Using revPBE+D3(BJ) in CP2K, the longitudinal speed of sound was computed candidate by candidate to find, among 10 crystals that contain cadmium, one at 6.360 km/s within 0.040 km/s.

Each candidate is listed below together with its known mean atomic mass.

```
candidate,mean atomic mass (u)
Cd4TeSe3 (P-43m),102
Cd5TeSe4 (I-4m2),101
Zn2Cd3SeS4 (R3m),68
Cd3Hg2SeS4 (R3m),95
Cd2HgTe2Se (I-4m2),127
Cd2HgSe2S (I-4m2),103
Cd2SeS (P-4m2),84
MgCdO2 (P4/mmm),42
Cd2TeSe (P-4m2),108
Cd4Te3Se (P-43m),114
```

Earlier results for crystals that contain cadmium showed that those with a higher mean atomic mass mostly had a lower longitudinal speed of sound. This trend guided the choice of candidates. The first candidate was Cd2SeS, with a calculated longitudinal speed of sound of 3.699 km/s. To raise the result, we selected MgCdO2, whose mean atomic mass of 42 u was lower, and obtained 6.339 km/s. This crystal was accordingly the one sought, and no further candidates were examined after two runs.